**Finding the pressure that gives Zr4HfO10 (R-3m) a target lattice parameter c**

I searched for the pressure that gives Zr4HfO10 (R-3m) a lattice parameter c of 43.773 Å, accepting a deviation of 0.030 Å. All runs used SevenNet-l3i5 with SevenNet. Runs are possible at 0, 4, 8 and 12 GPa and at no other settings.

At 4 GPa, the calculation gives 44.222 Å. At this point the result is too high. It is known that pressure usually shortens the lattice parameters, so the search moves to 8 GPa. This gives 43.992 Å. A straight line through the last two runs reaches the target at about 11.8 GPa. The nearest available setting is 12 GPa, which gave 43.774 Å. The result is within the tolerance, which ends the search after three runs.